Which of 13 crystals that contain niobium has a density of 8.587 g/cm³, within 0.400 g/cm³? We calculate the density with BEEF-vdW in VASP, one candidate at a time.

The following table gives the known mean atomic mass for each candidate.

| candidate | structure | mean atomic mass (u) |
|---|---|---|
| NbAl5Co4 | P4/mmm | 46 |
| TiNb2Si6 | C222 | 45 |
| HfNb2C3 | P-3m1 | 67 |
| Nb3Co2Cu | P4/mmm | 77 |
| NbW2CN2 | Cm | 83 |
| TaNbN2 | Amm2 | 75 |
| NbAu2 | I4/mmm | 162 |
| ZrTa8Nb | P-1 | 163 |
| NbPb2O4 | I4/mmm | 82 |
| NbSiC2 | P6_3mc | 36 |
| TiNbSi2Ge2 | F222 | 57 |
| BaNaNb2O6 | P4/mmm | 44 |
| Ca2NbO4 | I4/mmm | 34 |

For crystals that contain niobium, a higher mean atomic mass mostly goes with a higher density, according to earlier results. This helps us decide which candidate to try.

Starting with NbW2CN2, we get a density of 13.042 g/cm³.

Too high. Next is Ca2NbO4, whose mean atomic mass is lower, at 34 u. Its result is 4.039 g/cm³.

The last two results, joined by a straight line, point to a mean atomic mass of about 59 u. Among those left, TiNbSi2Ge2 is closest at 57 u. It gives 6.181 g/cm³.

Drawing a straight line through the last two points, we expect the target at a mean atomic mass of about 83 u. We pick NbPb2O4, whose mean atomic mass of 82 u is nearest, and get 8.657 g/cm³.

That meets the target of 8.587 g/cm³ within the tolerance, so this is the crystal we wanted.